Target: a band gap of 1.01 eV, within 0.20 eV. Candidates: 11 crystals of space group R-3m. Method: HSE06 in the unnamed code, one candidate per run.

The candidates and their known mean atomic masses:

| candidate | mean atomic mass (u) |
|---|---|
| CdCl2 | 61 |
| GaGeTe | 90 |
| GaP | 50 |
| LiAlO2 | 16 |
| Pb2TeSe | 155 |
| Al4C3 | 21 |
| Ca2AsI | 70 |
| GaS | 51 |
| Te | 128 |
| SiS2 | 31 |
| Mg2NCl | 25 |

The choice draws on earlier results for crystals of space group R-3m: there, a higher mean atomic mass usually comes with a smaller band gap. The first candidate is GaS, with a band gap of 2.94 eV. A higher mean atomic mass should lower the result, so GaGeTe (90 u) follows and gives 0.95 eV. The search ends here. This crystal meets the target of 1.01 eV.